**Searching among crystals that contain oxygen for a chosen longitudinal speed of sound**

Among 13 crystals that contain oxygen, I looked for one with a longitudinal speed of sound of 7.06 km/s within 0.10 km/s, calculating the longitudinal speed of sound with PBEsol in VASP for one candidate at a time.

I list below the mean atomic mass of each candidate, which is known in advance.

```
candidate           mean atomic mass (u)
SiGeSn2O8 (I-4)                    38.84
Ba2SeSO6 (Pm)                      48.17
Mg3Zn2O5 (C2/m)                    28.37
BaCdO2 (P4/mmm)                    70.43
HfTiCd2O6 (R3)                     54.72
Mg4GeSnO8 (P2/m)                   29.75
BaBiAsO6 (P312)                    57.47
TiPbBi2O6 (R3)                     76.90
Mg2Ga3InO8 (R-3m)                  35.76
TaPb2BiO6 (C2/m)                   90.03
Hf2SiGeO8 (Cmmm)                   48.81
Ba2ZrTiO6 (P4/mmm)                 50.97
Li2SnO3 (Cmc2_1)                   30.10
```

Among crystals that contain oxygen, a higher mean atomic mass has in earlier calculations mostly gone together with a lower longitudinal speed of sound, and I relied on this to choose the next candidate.

The first candidate was TaPb2BiO6, for which I obtained a longitudinal speed of sound of 4.14 km/s.

That is too low. Moving to a lower mean atomic mass, I calculated HfTiCd2O6, whose mean atomic mass is 54.72 u, and found 6.04 km/s.

A straight line through the last two results puts the target at a mean atomic mass of about 35.76 u. Of the remaining candidates, Mg2Ga3InO8 comes closest, at 35.76 u, and it gave 6.97 km/s.

With this result inside the tolerance, I identified this crystal as the one sought.